Selection of a crystal with a chosen minimum direct gap from crystals of space group R3

The goal is a crystal with a minimum direct gap of 4.422 eV, within 0.100 eV, from among 14 crystals of space group R3. Each candidate is computed separately using PBEsol in SIESTA 5.4.2.

The formation energy of each candidate is known from earlier calculations and is listed below.

| candidate | formation energy (eV/atom) |
|---|---|
| Mg2SiSnO6 | −2.4719 |
| Sc2AlN3 | −1.8898 |
| Sc3AlO6 | −3.5636 |
| NaLiNb2O6 | −2.6403 |
| NaLiNb2S6 | −1.0228 |
| NaLiNb2Se6 | −0.7566 |
| Cd2SiSnO6 | −1.7804 |
| LiSn2BiO6 | −1.5832 |
| Sc3BiO6 | −3.0933 |
| Si3Ge3N8 | −0.7183 |
| ScAl2BiO6 | −2.7459 |
| Y2AlN3 | −1.6544 |
| Si6GeC5 | 0.0444 |
| YIn3O6 | −2.1530 |

The choice is guided by earlier results for crystals of space group R3. In these, a higher formation energy mostly accompanies a smaller minimum direct gap.

Starting with Mg2SiSnO6, the result is 3.565 eV. A value below the target calls for a lower formation energy. The choice is Sc3BiO6, whose formation energy is −3.0933 eV/atom, and its result is 2.868 eV. Sc3BiO6 does not follow the expected trend, since its result lies further from the target. The formation energy is not the only influence. The search is continued. To raise the value, a candidate with a lower formation energy is taken: Sc3AlO6, at −3.5636 eV/atom. The result is 4.451 eV. This crystal is the one sought, and the search ends.